**Finding a target formation energy among crystals that contain molybdenum**

We search among 9 crystals that contain molybdenum for one with a formation energy of −0.46 eV/atom. A difference of 0.03 eV/atom is allowed. Each candidate is calculated in turn with LDA in SIESTA 5.4.2. Earlier calculations give the mean nearest-neighbour distance of each candidate. The table below lists them.

| candidate | structure | mean nearest-neighbour distance (Å) |
|---|---|---|
| Nb2V2MoC5 | R-3m | 2.131 |
| WMo3 | P2/m | 2.703 |
| WMoTe4 | Pmn2_1 | 2.738 |
| WMoS4 | P2/m | 2.405 |
| Hf2WMoO10 | Cm | 1.884 |
| ReMo3Se3S5 | Pm | 2.416 |
| ReMo3Te2SeS5 | Pm | 2.454 |
| HfMo2 | cubic Laves | 2.784 |
| Hf2WMoSi8 | Cmm2 | 2.609 |

We choose the next candidate with a rule from earlier results. For crystals that contain molybdenum, the formation energy is mostly higher when the mean nearest-neighbour distance is larger.

1. Our first choice is WMoS4. The calculated formation energy is −0.86 eV/atom.
2. This is too low. So we pick a crystal with a larger mean nearest-neighbour distance: Hf2WMoSi8, with 2.609 Å. It gives −0.46 eV/atom.

So this is the crystal we were looking for.